I looked for the share of Ga replaced by In at which GaSb (zinc blende) has a Poisson's ratio of 0.2991, within 0.0020. The runs used PBEsol in VASP. We can only run it at 0, 25, 50, 75 and 100 %.

I began with a run at 25 %. It came out at 0.2756.

That was below the target, and one run can't show the direction. A second run at 50 % gave 0.2861.

A straight line through the last two runs reaches the target at about 81 %. The nearest available setting is 75 %. It gave 0.2944.

From the last two runs, a linear estimate gives roughly 89 %. So I ran 100 %, the nearest setting. That gave 0.2987.

This lies within the tolerance of the target. The search took four runs.